# Screening of crystals of space group P6_3/mmc for a target mean nearest-neighbour distance

Sought: a crystal, out of 9 crystals of space group P6_3/mmc, whose mean nearest-neighbour distance is within 0.05 Å of 2.93 Å. Method: MACE-MPA-0. Program: MACE. One candidate per run.

Each candidate is listed with its mean atomic mass, which is already known.

```
candidate,mean atomic mass (u)
CuAu2Sn3,135.60
SrAuAs,119.84
YAlFe3Si,51.92
YCuO2,46.11
SrTiTe3,103.66
MgReN2,59.63
Zr3Hf,113.04
CrB2,24.54
InSiPb,116.70
```

Earlier results for crystals of space group P6_3/mmc show that those with a higher mean atomic mass mostly have a larger mean nearest-neighbour distance. This guides the choice of candidates. Starting with InSiPb gives 3.09 Å. The value is above the target. The next candidate, SrTiTe3, has a lower mean atomic mass (103.66 u) and gives 2.96 Å. This is within the tolerance of the target, so this crystal is the one sought.